Adjustment of share of S replaced by Se to reach the required Debye temperature of NaInS2 (R-3m)

This memo records a search for the share of S replaced by Se at which NaInS2 (R-3m) has a Debye temperature of 267.64 K, within 4.00 K, using PBEsol in VASP. The accessible settings are limited to 0, 25, 75 and 100 %.

At 25 %, the first result is 307.37 K.

This is above the target. One run does not show which direction to go, so a second run is made at 75 %. It gives 268.84 K.

This satisfies the tolerance, so no further runs are needed. Total: two runs.